The aim here is to find the biaxial strain in the (001) plane at which YSc5GaN7 (Cm) has a band gap of 0.151 eV, give or take 0.004 eV, using calculations with PBEsol in Quantum ESPRESSO 7.5. The choice is limited, as the calculations can be carried out only at 0, +0.8, +1.6 and +2.4 %.

We begin at 0 %, which yields 0.229 eV.

The search began at an extreme setting, and the result came out too high. That leaves settings on one side only. Trying +0.8 % next gives 0.196 eV.

A linear estimate from the last two runs points to roughly +1.89 %, so the next run is at +1.6 %, the nearest available, giving 0.167 eV.

If the last two results are joined by a straight line, the target lies at about +2.04 %. The nearest setting available, +2.4 %, gives 0.148 eV.

Close enough to the target of 0.151 eV, that result ends the search.